We look for a crystal with an ionisation energy of 6.567 eV within 0.080 eV among 10 films with (001) faces that contain oxygen. Each candidate gets its own PBEsol calculation in SIESTA 5.4.2.

For each candidate, the table gives the mean nearest-neighbour distance known from earlier calculations.

| candidate | crystal structure | film | mean nearest-neighbour distance (Å) |
|---|---|---|---|
| BaLaHfBiO6(001) | – | 9 Å, Bi at the surface | 2.17 |
| ZrHfO4(001) | P2_1/c | 10.8 Å | 2.01 |
| BaLa2HfO6(001) | – | 9 Å, La at the surface | 2.17 |
| Ta2O5(001) | C2/m | 3.4 Å | 1.94 |
| NaIO4(001) | I4_1/a | 11.7 Å | 1.94 |
| SnO2(001) | rutile | 8.0 Å | 2.04 |
| CsClO4(001) | F-43m | 16.2 Å | 1.78 |
| ZnO(001) | rock salt | 10.7 Å | 2.12 |
| ScTaO4(001) | P2/c | 10.1 Å | 1.93 |
| LiGaO2(001) | I4_1/amd | 6.4 Å | 1.99 |

Among films with (001) faces that contain oxygen, a larger mean nearest-neighbour distance mostly goes with a lower ionisation energy, according to earlier results. This guides our choice of candidates.

1. The search begins with ZrHfO4(001) and obtains 6.467 eV.
2. The result falls short of the target. Next comes LiGaO2(001), whose mean nearest-neighbour distance is smaller at 1.99 Å, and it yields 5.689 eV.
3. The rule of thumb fails for LiGaO2(001): its result moves away from the target. The mean nearest-neighbour distance is not all that counts, and the search continues. We need a smaller mean nearest-neighbour distance and take ScTaO4(001), with 1.93 Å. It returns 6.541 eV.

With this the target 6.567 eV is reached, and this crystal is our answer. The search uses three runs.